# Selection of point defects in crystals that contain niobium by defect formation energy

Among 12 point defects in crystals that contain niobium, one is sought whose defect formation energy lies within 0.500 eV of 5.047 eV. Candidates are calculated one after the other, using PBE in VASP.

The table lists the outward shift of the neighbours of each candidate, taken from earlier calculations.

| candidate | crystal structure | defect | mean outward shift of neighbours (Å) |
|---|---|---|---|
| NaLiNb2O6 | R3 | Na vacancy, cell of 39 atoms | 0.06 |
| TaNbV2O10 | Pm | V vacancy (4-fold site), cell of 27 atoms | 0.29 |
| Ta3NbO10 | Pm | O vacancy (site 3 of 10), cell of 27 atoms | 0.01 |
| Ta3NbC4 | P-6m2 | Ta vacancy (site 2 of 2), cell of 31 atoms | 0.05 |
| NbH2 | fluorite | H vacancy, cell of 23 atoms | -0.03 |
| NbSnS2 | P6_3/mmc | Sn-on-Nb antisite, cell of 32 atoms | 0.11 |
| TaNbCo4 | F-43m | Co vacancy, cell of 23 atoms | -0.06 |
| Ta2NbVO8 | Cmm2 | Nb-on-Ta antisite (site 1 of 2), cell of 24 atoms | 0.01 |
| K3Ta2NbO9 | P-3m1 | Ta vacancy, cell of 29 atoms | 0.19 |
| TaNb2AlW4 | P4/mmm | W-on-Al antisite, cell of 32 atoms | -0.04 |
| K3Nb3B2O12 | P-62m | Nb-on-K antisite, cell of 40 atoms | -0.15 |
| K3TaNb2O9 | P4mm | O vacancy (site 3 of 6), cell of 29 atoms | 0.09 |

Earlier data on point defects in crystals that contain niobium link the outward shift of the neighbours to the defect formation energy. A larger outward shift of the neighbours there mostly means a higher defect formation energy. This directs the search.

Starting with the Nb-on-Ta antisite in Ta2NbVO8 gives 0.460 eV. Below the target. The search turns to the Sn-on-Nb antisite in NbSnS2, whose outward shift of the neighbours is 0.11 Å, a larger value. Its result is 5.074 eV. That is close enough to 5.047 eV. This crystal is the one looked for.